At which strain along [0001] under uniaxial stress does the density of Ta2Co9W (R3m) come to 12.42 g/cm³, within 0.01 g/cm³? Calculations with MACE-MPA-0 in MACE answer the question. For this question, the data set offers runs at -0.75, 0, +0.75 and +1.5 % and nowhere else.

The first run, at -0.75 %, gives 12.46 g/cm³. Because the value is too high and stretching a crystal usually lowers its density, the search chooses +0.75 % next. That run returns 12.37 g/cm³. A straight line through the two latest runs hits the target at roughly -0.08 %. At 0 %, the nearest available setting, the result is 12.42 g/cm³. This lies within the tolerance, so the search stops.